Finding the pressure that gives MgAlInO4 (R3m) a chosen lattice parameter a

Using PBEsol in VASP, I searched for the pressure at which MgAlInO4 (R3m) has a lattice parameter a of 3.259 Å, with a tolerance of 0.002 Å. Because the available runs cover just 0, 2, 4 and 6 GPa, the question can only be answered to the resolution of these settings.

Starting at 0 GPa gives a value of 3.285 Å. It is known that pressure usually shortens the lattice parameters. As the result up to this point was too high, this pointed towards 4 GPa, which gave 3.260 Å. This lies close enough to the target of 3.259 Å, and the search was therefore stopped after two runs.